The question was at which biaxial strain in the (100) plane the volume per atom of SiGeN2O (P2_1) would come to 12.72 Å³, with a tolerance of 0.03 Å³. Calculations with PBEsol in VASP 6.6.1 were used to answer it. The available settings were -1, 0, +1 and +2 %, and no runs were made at other values.

The first run, at 0 %, gave 12.90 Å³. Because stretching a crystal usually gives it more volume, a value that was too high pointed towards −1 %. The run at −1 % gave 12.72 Å³. This was within the tolerance, and the search ended there.